### Candidates among crystals that contain potassium for a wanted formation energy

I looked for a formation energy of -2.107 eV/atom, within 0.090 eV/atom, among 13 crystals that contain potassium. Each candidate was calculated in turn, using PBE in Quantum ESPRESSO.

Here is the volume per atom of each candidate from earlier calculations.

| candidate | structure | volume per atom (Å³) |
|---|---|---|
| K2SiO3 | C2/c | 18.768 |
| KCuHgI4 | P222 | 47.434 |
| KTlI2 | P4/mmm | 40.080 |
| KNa3Te2 | P-4m2 | 36.268 |
| K4P3 | Cmcm | 30.951 |
| K2ZrAl2O6 | R-3m | 16.007 |
| RbKNb2O6 | Pma2 | 16.301 |
| K2PbP3 | R-3m | 24.510 |
| CsKTeCl6 | F-43m | 33.280 |
| RbKZn2F6 | Fm-3m | 14.343 |
| KBiO3 | cubic perovskite | 15.646 |
| K4NaCl5 | R-3m | 30.438 |
| RbKLa2Se4 | C2/m | 33.825 |

Among crystals that contain potassium, a larger volume per atom mostly goes with a higher formation energy. That guides the choice here. I started with K2ZrAl2O6, which gave -2.552 eV/atom. The result was below the target. So I went to a larger volume per atom and chose K2SiO3 (18.768 Å³). That gave -2.117 eV/atom. That matches -2.107 eV/atom within the tolerance. This is the one. It took two runs.